Which of 9 sheets that contain aluminium has a band gap of 2.20 eV, within 0.09 eV? This is answered by calculating the band gap of one candidate at a time, with PBE in GPAW 26.7.0. Previous calculations provide the mean nearest-neighbour distance of each candidate. They are summarised in the table below.

| candidate | mean nearest-neighbour distance (Å) |
|---|---|
| AlGaIn2Te2Se2 | 2.64 |
| VAlSe4 | 2.50 |
| Sc2Al3InTe6S3 | 2.68 |
| Al5Ga2InSe8 | 2.47 |
| AlSb | 2.57 |
| Al3GaSe2S2 | 2.40 |
| ScAl3In2Te6S3 | 2.70 |
| AlGaSe2 | 2.47 |
| AlP | 2.28 |

Within sheets that contain aluminium, previous results show an opposite trend between the two properties: as the mean nearest-neighbour distance increases, the band gap mostly decreases. The next candidate is chosen with this in mind. For the first candidate, ScAl3In2Te6S3, the calculation gives 0.00 eV. The last result is too low, so a crystal with a smaller mean nearest-neighbour distance is next: Al3GaSe2S2, whose mean nearest-neighbour distance is 2.40 Å. It gives 1.99 eV. That is below the target. The next candidate therefore has a smaller mean nearest-neighbour distance: AlP, at 2.28 Å, which gives 2.29 eV. This crystal meets the target of 2.20 eV, which ends the search.